# Screening of crystals that contain beryllium for a target heat capacity at 300 K

Which of 9 crystals that contain beryllium has a heat capacity at 300 K of 17.23 J/(K·mol of atoms), within 0.20 J/(K·mol of atoms), is examined here with PBEsol in VASP 6.6.1, the heat capacity at 300 K being calculated for one candidate at a time.

For all candidates the mean atomic mass is available beforehand, as given below.

| candidate | mean atomic mass (u) |
|---|---|
| MgZnBeTe3 (P3m1) | 80 |
| Zn3BeSe4 (P-43m) | 65 |
| HfBe (CsCl type) | 94 |
| Ti4Be3Ru (Im-3m) | 40 |
| Zn2BeSe3 (I-4m2) | 63 |
| Be2C (antifluorite) | 10 |
| ZnBeS2 (R3m) | 35 |
| BeNi (CsCl type) | 34 |
| Be5Co (F-43m) | 17 |

Earlier results indicate that, within crystals that contain beryllium, the heat capacity at 300 K mostly rises with the mean atomic mass: those with a higher mean atomic mass have a higher heat capacity at 300 K. The search was directed on this basis.

1. The search is begun with Be2C, giving 12.73 J/(K·mol of atoms).
2. The result lies below the target. Accordingly, Ti4Be3Ru, whose mean atomic mass of 40 u is higher, is calculated next and gives 21.24 J/(K·mol of atoms).
3. A linear estimate from the two most recent results suggests a mean atomic mass of roughly 26 u. The closest candidate left is BeNi, at 34 u, which yields 19.95 J/(K·mol of atoms).
4. A straight-line estimate through the latest two results gives a mean atomic mass of about 21 u. Of the candidates not yet calculated, Be5Co lies nearest, at 17 u, and yields 17.27 J/(K·mol of atoms).

This crystal is therefore the one that was sought, and the search was concluded after four runs.